# Searching among crystals that contain lithium for a given formation energy

We now seek, among 11 crystals that contain lithium, a crystal with a formation energy of -1.924 eV/atom, allowing 0.100 eV/atom. The formation energy is obtained with PBE in VASP for one candidate after another.

The table below lists the volume per atom of each candidate, as known from earlier calculations.

| candidate | structure | volume per atom (Å³) |
|---|---|---|
| LiInBiCl | P-6m2 | 34.2 |
| LiBiO3 | R-3c | 12.4 |
| BaNa2Sr3Li2H12 | P-4m2 | 12.8 |
| Na2LiSb3S6 | P2/m | 21.2 |
| BaNaLi4Si2 | Pmm2 | 22.9 |
| Li4WO4 | I4/m | 10.5 |
| LiZnP2HO7 | P-1 | 10.7 |
| LiAlO2 | P4_12_12 | 10.7 |
| Li6Br3N | C2/m | 19.0 |
| SrLiLaHf3O9 | P3m1 | 14.1 |
| LiCuBrF | R3m | 18.2 |

Among crystals that contain lithium, a larger volume per atom has mostly gone together with a higher formation energy in earlier results, and the search makes use of this.

The first candidate is LiBiO3, whose formation energy comes out as -1.206 eV/atom.

To bring the value down, we move to a smaller volume per atom and take Li4WO4, at 10.5 Å³. The calculation gives -1.962 eV/atom.

This crystal satisfies the search, which ends here after two runs.